**Search over strain along [1-100] under uniaxial stress for a given volume per atom in Ga3InTe4 (P3m1)**

The aim is to find the strain along [1-100] under uniaxial stress at which the volume per atom of Ga3InTe4 (P3m1) comes to 31.212 Å³, within 0.010 Å³, using PBE+D3(BJ) calculations in GPAW 26.7.0. Calculations can be carried out only at the following settings: 0, +0.5, +1 and +1.5 %.

The search starts at +1 %, which gives 31.139 Å³.

Physically, stretching a crystal usually gives it more volume. The value so far being too low, the next run uses +1.5 % and produces 31.208 Å³.

Here the result falls within the tolerance, which concludes the search.